Calculations with rev-vdW-DF2 in VASP are used to determine the strain along [010] under uniaxial stress at which Zr3HfO8 (Amm2) has a minimum direct gap of 4.119 eV, within 0.006 eV. The calculations start from structures previously relaxed with PBE. Runs can be carried out at 0, +0.75, +1.5 and +2.25 %, and at no other settings.

For the first run, at +2.25 %, the value obtained is 4.108 eV. Because the opening run at the extreme end of the range already produced a value below the target, the search could move in one direction only. At +1.5 % the result was 4.139 eV. The target 4.119 eV falls between the results for +1.5 % and +2.25 %, which are adjacent settings. Both miss the tolerance. Closest: +2.25 %, at 4.108 eV. A straight line between the two results crosses the target near +1.98 %.